Question: which of these 9 crystals that contain sulfur reaches a mean nearest-neighbour distance of 1.7490 Å, within 0.0100 Å? We answer it with MACE-MPA-0 in MACE, one candidate per run.

Each candidate has a known mean atomic mass. You find it in the following table.

| candidate | structure | mean atomic mass (u) |
|---|---|---|
| Zr3Hf2S10 | I4/mmm | 63 |
| ZnCdSeS | P3m1 | 72 |
| ZrPbS3 | P4mm | 79 |
| KCSN | Pbcm | 24 |
| Ga4TeSeS2 | Amm2 | 69 |
| GeAs2Te2S2 | Imm2 | 77 |
| Al2S3 | R-3c | 30 |
| Y2SbTe2S | P-3m1 | 98 |
| LuScS3 | R-3c | 63 |

Earlier results for crystals that contain sulfur show a pattern. Those with a higher mean atomic mass mostly have a larger mean nearest-neighbour distance. This guides our choice. The search begins with ZrPbS3, which gives 2.5333 Å. This is too high. So we pick a crystal with a lower mean atomic mass: KCSN, with 24 u. It gives 1.7548 Å. This matches the target of 1.7490 Å. The search ends here.